There are 9 crystals of space group P3m1 that contain arsenic to choose from. The aim is a minimum direct gap of 0.26 eV, within 0.06 eV. Candidates are calculated one after the other with LDA (VWN) in FLEUR MaX-R8.1. A prior relaxation with PBE provided the crystal structures.

Each candidate is listed with its mean atomic mass, which is known beforehand.

| candidate | mean atomic mass (u) |
|---|---|
| AlInAs2 | 73 |
| ScAlAs2 | 55 |
| AlBAs2 | 47 |
| Al2AsP | 40 |
| GaAlAs2 | 62 |
| Al3AsP2 | 36 |
| Al3Sb2As | 67 |
| Al2GaAsP2 | 43 |
| Al2SbAs | 63 |

Earlier results suggest a rule that holds for crystals of space group P3m1 that contain arsenic. Where the mean atomic mass is higher, the minimum direct gap is mostly smaller. We follow this rule in choosing candidates.

The search starts with AlInAs2, which gives 0.16 eV. Too low. We move to a lower mean atomic mass and select Al3Sb2As, with 67 u. There the value is 0.22 eV. The search is complete after two runs. This is the crystal sought.